The question here is at which biaxial strain in the (010) plane the minimum direct gap of SnPbF4 (C222_1) reaches 3.56 eV, within 0.01 eV. We answer it with r2SCAN calculations in GPAW 26.7.0. Runs can be done at -2, -1, 0, +1 and +2 %, but not at any setting in between or beyond.

We start at 0 % and get 3.52 eV. That is too low, and one run does not show which way to go, so a second run is made at -1 %. It gives 3.49 eV. A straight line through the last two runs reaches the target at about +1.3 %. The nearest available setting is +1 %, which gives 3.56 eV. That falls close enough to 3.56 eV, and the search is done.

The following table gathers the runs above, listed in the sequence in which they were performed.

```json
[
  {"strain (%)": 0, "minimum direct gap (eV)": 3.52},
  {"strain (%)": -1, "minimum direct gap (eV)": 3.49},
  {"strain (%)": 1, "minimum direct gap (eV)": 3.56}
]
```